We search 11 point defects in crystals that contain bromine for a defect formation energy of 5.8 eV, allowing 0.2 eV. One candidate at a time is calculated with r2SCAN in VASP. Earlier calculations give the maximum shift of a host atom of each candidate:

| candidate | crystal structure | defect | max. shift of a host atom (Å) |
|---|---|---|---|
| KBr | CsCl type | K vacancy, cell of 31 atoms | 0.22 |
| BaBr2 | Pnma | Ba interstitial, cell of 25 atoms | 1.36 |
| ZnH8Br2N4 | C2/m | N-on-Br antisite, cell of 30 atoms | 0.91 |
| RbVBr3 | P6_3/mmc | Rb vacancy, cell of 29 atoms | 0.07 |
| LiBr | wurtzite | Br vacancy, cell of 35 atoms | 0.17 |
| Cs2PtBr6 | Fm-3m | Br vacancy, cell of 35 atoms | 0.20 |
| Cs2ScCoBr6 | P-3m1 | Cs interstitial, cell of 31 atoms | 1.15 |
| Cs2BrCl | P4/mmm | Br vacancy, cell of 31 atoms | 0.01 |
| Ca2BrN | R-3m | Ca vacancy, cell of 27 atoms | 0.23 |
| AgBr | rock salt | Ag vacancy, cell of 31 atoms | 0.07 |
| Cs2SnI5Br | I4mm | Cs vacancy, cell of 35 atoms | 0.22 |

Among point defects in crystals that contain bromine, a larger maximum shift of a host atom mostly goes with a higher defect formation energy, as earlier results show. The search uses this to pick candidates.

We start with the Br vacancy in Cs2PtBr6 and obtain 1.5 eV.

The value falls short of the target. A crystal with a larger maximum shift of a host atom is next, the N-on-Br antisite in ZnH8Br2N4 with 0.91 Å, and it gives 5.8 eV.

This is the crystal sought. It was found after two runs.